# Tuning the band gap of KF (rock salt) by pressure

We ask at which pressure the band gap of KF (rock salt) reaches 7.891 eV, within 0.050 eV, and answer with rSCAN calculations in Quantum ESPRESSO. The crystal structures stem from an earlier r2SCAN relaxation. Runs are available at 0, 2.5, 5, 7.5 and 10 GPa and at no other setting.

We start at 7.5 GPa and obtain 7.682 eV.

This is too low, and one run does not show which way to go, so we try 5 GPa next. It gives 7.443 eV.

A straight line through the last two runs reaches the target at about 9.7 GPa. The nearest available setting, 10 GPa, gives 7.883 eV.

With this the search reaches 7.891 eV within the tolerance and stops.